A target density among crystals that contain indium

Which of 11 crystals that contain indium has a density of 6.728 g/cm³, within 0.200 g/cm³? We calculated the density for one candidate at a time with PBE in VASP 6.6.1.

Known values of the mean atomic mass for the candidates are as follows.

<table>
<tr><th>candidate</th><th>structure</th><th>mean atomic mass (u)</th></tr>
<tr><td>InP2</td><td>I4_1/amd</td><td>58.9</td></tr>
<tr><td>In2SiS5</td><td>F-43m</td><td>52.3</td></tr>
<tr><td>In3SbTe2</td><td>P6/mmm</td><td>120.2</td></tr>
<tr><td>AlIn2N3</td><td>P-6m2</td><td>49.8</td></tr>
<tr><td>In3Sb2</td><td>R-3m</td><td>117.6</td></tr>
<tr><td>InAs</td><td>Cmcm</td><td>94.9</td></tr>
<tr><td>In2SbAs</td><td>I-42d</td><td>106.6</td></tr>
<tr><td>Rb2In</td><td>antifluorite</td><td>95.3</td></tr>
<tr><td>In3As</td><td>P2/m</td><td>104.8</td></tr>
<tr><td>Li4In</td><td>Im-3m</td><td>28.5</td></tr>
<tr><td>InSbSeS2</td><td>P3m1</td><td>75.9</td></tr>
</table>

Among earlier results for crystals that contain indium, those with a higher mean atomic mass mostly have a higher density, which guides the choice here. We began with InP2, which gives 3.550 g/cm³. Below the target, hence a higher mean atomic mass: In3Sb2, with 117.6 u, gives 6.624 g/cm³. This meets the target of 6.728 g/cm³, so it is the crystal in question.